Calculations with PET-OMAD-S in UPET 0.3.1 tell us at which share of P replaced by As the lattice parameter a of In2SbP (P3m1) equals 4.4021 Å within 0.0040 Å. The available runs use 0, 25, 50, 75 and 100 %, and nothing lies in between.

At 25 %, the first calculation yields 4.3804 Å. Too low, and with only one run we cannot yet choose a direction. At 75 %, the second run yields 4.4232 Å. From a straight line through the last two points, the target lies at about 50 %. The nearest setting, 50 %, gives 4.4013 Å. This lies within the tolerance, so the search stops after three runs.

The following table collects all the runs from this section in the order of calculation.

| share replaced (%) | a (Å) |
|---|---|
| 25 | 4.3804 |
| 75 | 4.4232 |
| 50 | 4.4013 |